The question is which of 10 crystals of space group Cm has a maximum zone-centre phonon frequency without LO shift of 434 cm⁻¹, within 6 cm⁻¹. The maximum zone-centre phonon frequency without LO shift is calculated for one candidate at a time with Stillinger-Weber in LAMMPS 22 Jul 2025. As a guide, the mean atomic mass of all candidates is listed here.

```
candidate	mean atomic mass (u)
Zn4Te3S	84.55
ZnCdHg4Se6	121.16
Cd5HgSe3S3	91.31
Cd4TeSeS2	90.04
Zn3HgTe2SeS	95.37
Zn6TeSe3S2	68.41
Zn5Te3Se2	86.76
Zn3CdSeS3	60.46
Zn5CdSe3S3	64.37
Zn3Cd2Te3Se2	96.17
```

To choose the next candidate, it helps that for crystals of space group Cm a higher mean atomic mass has mostly gone with a lower maximum zone-centre phonon frequency without LO shift in earlier results.

The first candidate is Zn3HgTe2SeS, with a maximum zone-centre phonon frequency without LO shift of 404 cm⁻¹. This is too low. Going to a lower mean atomic mass leads to Zn5Te3Se2, at 86.76 u, which gives 315 cm⁻¹. Zn5Te3Se2 does not follow the rule of thumb: its result is further from the target. So other factors besides the mean atomic mass play a role. Since the result is too low, I moved to a crystal with a lower mean atomic mass, namely Zn3CdSeS3 (60.46 u), which gives 449 cm⁻¹. A straight line through the last two results puts the target at a mean atomic mass of about 63.40 u. Of the remaining candidates, Zn5CdSe3S3 is closest, at 64.37 u, and it gives 443 cm⁻¹. From a straight line through the two most recent results, the target should sit at a mean atomic mass of about 70.24 u. The best match left is Zn6TeSe3S2 at 68.41 u, giving 437 cm⁻¹. This crystal matches the target within tolerance, which ends the search.